CdHgSeS (Pmm2): adjusting biaxial strain in the (001) plane to reach a set volume per atom

We looked for the biaxial strain in the (001) plane at which CdHgSeS (Pmm2) has a volume per atom of 27.77 Å³, to within 0.02 Å³, using r2SCAN in VASP. Calculations could be set up at 0, +1.2, +2.4 and +3.6 % and at no other settings.

At +1.2 %, the first calculation gave 27.65 Å³. Because stretching a crystal usually gives it more volume and the last result was too low, the next setting followed directly: +3.6 %. Its run gave 27.84 Å³. A straight line through the last two runs reached the target at about +2.7 %. The nearest available setting was +2.4 %, which gave 27.76 Å³. It lay within the tolerance, and the search stopped there.